## Target mean nearest-neighbour distance for SnSe (single layer): a scan over biaxial strain in its plane

We seek the biaxial strain in its plane for which the mean nearest-neighbour distance of SnSe (single layer) equals 2.6753 Å within 0.0010 Å. The calculations are done with WC using GPAW. The set of possible settings was limited to 0, +1.5, +3 and +6 %.

Run one is at 0 %, with a result of 2.6863 Å. Since the first setting lies at one end of the range, a result that is too high leaves only one side open. The search moves to +3 %. This run gives 2.6787 Å. The direction was right, but the step was too small. A run at +6 % goes further and yields 2.6714 Å. Neither +3 % nor +6 % gives a result within the tolerance. Their results lie on opposite sides of the target of 2.6753 Å. The closest value is 2.6787 Å, from +3 %. Linear interpolation between them gives approximately +4.4 %.